The aim was to find the biaxial strain in the (0001) plane at which the volume per atom of MoN (WC type) reached 9.505 Å³, within 0.040 Å³. This was determined by calculations with PBEsol in VASP 6.6.1. No settings other than -3, -1.5, 0, +1.5 and +3 % could be used for the runs.

At 0 %, the initial calculation yielded 9.915 Å³.

The current value was too high, and because stretching a crystal usually gives it more volume, the search turned to the side this implied. At −3 % the result was 9.511 Å³. The value was within the tolerance, so the search concluded after two runs.